At which biaxial strain in the (001) plane does the in-plane stress of Si2GeO6 (C222) come to -0.994 GPa, within 0.200 GPa? Calculations with PBEsol, carried out in Quantum ESPRESSO, are used to answer this. Calculations can be carried out only at the following settings: -1.6, -0.8, +0.8 and +1.6 %.

The search begins at +1.6 %, where the result is 1.862 GPa. The result so far is too high, and since more stretching needs more tensile stress, the setting -0.8 % is the appropriate next step. It gives -0.926 GPa. This result is acceptable within the tolerance, which ends the search.